The volume per atom of crystals of space group P2_12_12_1: a search for a given value

Calculations with PBE+U in VASP were made, one candidate at a time, to find which of 14 crystals of space group P2_12_12_1 reached a volume per atom of 15.36 Å³, within 0.50 Å³. The search made use of the mean atomic mass, known for every candidate, as listed in the following table.

| candidate | mean atomic mass (u) |
|---|---|
| CsRbFeO2 | 61.2 |
| KCoBO3 | 26.1 |
| NaLiMn2O3 | 26.8 |
| NiAgSiO4 | 36.9 |
| NaNi2AgO3 | 42.3 |
| RbKCoO2 | 43.1 |
| RbKFeO2 | 42.5 |
| BaMnF5 | 41.0 |
| RbFeBO3 | 33.4 |
| Li2MnCoO3 | 25.1 |
| RbSrVO4 | 41.1 |
| NaCo2AuO3 | 55.1 |
| CaLaCoO4 | 43.1 |
| NaFe2AgO3 | 41.5 |

The choice was guided by earlier results for crystals of space group P2_12_12_1, in which a higher mean atomic mass mostly went with a larger volume per atom. The calculation for NaNi2AgO3, the first candidate, gave 13.37 Å³. The result was too low. A candidate with a higher mean atomic mass was therefore chosen, CaLaCoO4 at 43.1 u, and it gave 14.94 Å³. With this result the crystal being looked for had been found, after two runs.